The aim was to identify, among 14 films with (110) faces, a crystal whose electron affinity equals 4.747 eV to within 0.040 eV. Calculations at the LDA level were run with PySCF for one candidate at a time. All structures had been relaxed previously, using PBE.

The band gap of each candidate is known from earlier calculations and is listed below.

| candidate | crystal structure | film | band gap (eV) |
|---|---|---|---|
| GaAs(110) | – | 10 Å, As at the surface | 0.779 |
| InP(110) | zinc blende | 10.5 Å | 0.900 |
| BSb(110) | – | 8 Å, Sb at the surface | 0.333 |
| InAs(110) | zinc blende | 10.9 Å | 0.482 |
| AlP(110) | zinc blende | 11.7 Å | 1.245 |
| CdTe(110) | zinc blende | 9.4 Å | 1.374 |
| Ga5Sb2As3(110) | – | 10 Å, Sb at the surface | 0.272 |
| AlSb(110) | zinc blende | 8.8 Å | 0.794 |
| Ga5As3P2(110) | – | 10 Å, P at the surface | 0.806 |
| SnSeS(110) | Imma | 5.4 Å | 0.669 |
| BAs(110) | zinc blende | 10.2 Å | 0.481 |
| AlInSbAs(110) | P222_1 | 13.1 Å | 0.792 |
| CaSe(110) | rock salt | 6.3 Å | 0.920 |
| BP(110) | zinc blende | 11.3 Å | 0.199 |

In earlier results for films with (110) faces, candidates with a larger band gap mostly showed a smaller electron affinity. The search is directed accordingly. InP(110) was calculated first, yielding an electron affinity of 4.548 eV. The value falls short of the target. Accordingly, GaAs(110), whose band gap is smaller at 0.779 eV, was calculated next and yielded 4.230 eV. Contrary to the rule of thumb, the result for GaAs(110) departed from the target. The band gap alone is thus insufficient as a guide, and the search was continued. A result below the target was obtained, so InAs(110) was selected, having a smaller band gap of 0.482 eV. The calculation gave 4.479 eV. Since the last result was too low, a candidate with a smaller band gap was taken. For BSb(110) (0.333 eV), 4.732 eV was obtained. The target of 4.747 eV is thus met within the tolerance, and the search is concluded after four runs.